Search over share of Sn replaced by Pb for Si3Ge2Sn3C4 (Cm), target density 6.38 g/cm³ within 0.08 g/cm³, using PET-OMat-S in UPET. The settings are limited to 0, 33.3, 66.7 and 100 %.

The first setting, 0 %, gives 5.22 g/cm³. With the first run at an end of the range and its value too low, only one direction is left. Running 66.7 % gives 6.33 g/cm³. This meets the target: 66.7 %, with 6.33 g/cm³, after two runs.